Biaxial strain in the (110) plane as a means of setting the band gap of Rb3Ca2Cl7 (I4/mmm)

Calculations with PBEsol in VASP 6.6.1 are used to locate the biaxial strain in the (110) plane at which the band gap of Rb3Ca2Cl7 (I4/mmm) reaches 4.922 eV to within 0.006 eV. Runs are limited to -2, -1, 0, +1 and +2 %, and no intermediate settings are available.

The first run, at +2 %, gives 4.823 eV.
A value that is too low at the outermost setting leaves only one direction for the search. The next run therefore used +1 %, and the value obtained was 4.864 eV.
A linear estimate from the last two results places the target near -0.4 %. We therefore run at 0 %, the closest available setting, and obtain 4.902 eV.
The direction was correct, but the step was not large enough, so a run at -1 % follows. It yields 4.924 eV.
The target value is thus reached within the tolerance, and the search ends at this point.
From an interpolation between the runs, exactly 4.922 eV would lie near -0.91 %.